Using PBEsol in VASP 6.6.1, I look for the strain along [100] under uniaxial stress at which the transverse strain of Co2SiGe (P2_1) equals 0.5 %, within 0.1 %. For this exercise, runs are possible at -1.5, -0.75, +0.75 and +1.5 % only.

Starting at +0.75 %, I obtain -0.2 %.

The value so far is too low. Since a crystal that is stretched in one direction usually shrinks across it, I know which side to search on, and I try -1.5 % next. It gives 0.5 %. This is within the tolerance of the target, so I stop here after two runs.